At which pressure does the density of ZrAl3 (I4/mmm) come to 4.475 g/cm³, within 0.010 g/cm³? This was determined from LDA calculations performed in SIESTA 5.4.2. Runs are available at 0, 2.5, 5 and 7.5 GPa and at no other settings.

At 0 GPa, the initial run gave a value of 4.283 g/cm³. The value obtained so far was too low. Since pressure raises the density, the next run used 2.5 GPa, which gave 4.379 g/cm³.

A straight line through the last two points reaches the target at about 5.0 GPa. The nearest available setting is 5 GPa, which gave 4.469 g/cm³. With this value inside the tolerance, the search was concluded.